Target: density of 5.678 g/cm³ ± 0.100 g/cm³ among 9 crystals that contain lanthanum. Candidates are calculated one by one with PBE in VASP.

Candidates with their known mean atomic mass:

| candidate | structure | mean atomic mass (u) |
|---|---|---|
| LaC | P6_3/mmc | 75.5 |
| LaTaO | P4/mmm | 112.0 |
| LaH | P3_1 | 70.0 |
| LaAlH6 | R-3m | 21.5 |
| La3YO2 | R-3m | 89.6 |
| La2Zr2O | P4/mmm | 95.3 |
| LaHfO | P4/nmm | 111.1 |
| La4LuF3 | P6/mmm | 98.5 |
| LaZn2Re2 | I4/mmm | 128.4 |

Earlier results for crystals that contain lanthanum show that those with a higher mean atomic mass mostly have a higher density. This guides the choice of the next candidate. Starting with La3YO2: 5.438 g/cm³. Too low. La4LuF3, whose mean atomic mass is 98.5 u, is higher in mean atomic mass and gives 5.771 g/cm³. This crystal is the one that was looked for, and the search ends.